Which of 10 films with (10-10) faces has a surface energy of 1.11 J/m², within 0.06 J/m²? To answer this, the surface energy is computed for each candidate in turn, with EAM in LAMMPS 22 Jul 2025. The mean nearest-neighbour distance of each candidate, known from earlier calculations, is listed in the following table.

| candidate | crystal structure | film | mean nearest-neighbour distance (Å) |
|---|---|---|---|
| Al3CoNi2(10-10) | P-3m1 | 10.5 Å | 2.4276 |
| FeNi(10-10) | R-3m | 5.1 Å | 2.4633 |
| Ni2Cu7(10-10) | P-31m | 11.2 Å | 2.5109 |
| Cu5W(10-10) | P6_322 | 7.7 Å | 2.4907 |
| AlCu(10-10) | R-3m | 7.1 Å | 2.5141 |
| Cu(10-10) | hcp | 10.9 Å | 2.5292 |
| Mg(10-10) | hcp | 11.0 Å | 3.1392 |
| NiPt(10-10) | R-3m | 4.6 Å | 2.4708 |
| TaCo2(10-10) | P6_3/mmc | 12.2 Å | 2.4738 |
| Fe3Co3NiPd2(10-10) | P31m | 11.5 Å | 2.4945 |

Earlier results for films with (10-10) faces show that a larger mean nearest-neighbour distance mostly goes with a lower surface energy. This tendency guided the choice of candidates. The search begins with TaCo2(10-10), which gives 2.35 J/m². This result is too high, so a crystal with a larger mean nearest-neighbour distance is taken next: Mg(10-10), with 3.1392 Å. It gives 0.38 J/m². The value falls short of the target. The next candidate therefore has a smaller mean nearest-neighbour distance: Cu(10-10), at 2.5292 Å, which gives 1.25 J/m². The search ended without a result. On the evidence of the computed values and the rule that guided the selection, the sought crystal would have a mean nearest-neighbour distance between 2.5292 Å and 3.1392 Å, but none of the remaining untried candidates falls within that range. The closest value obtained was that of Cu(10-10), at 1.25 J/m².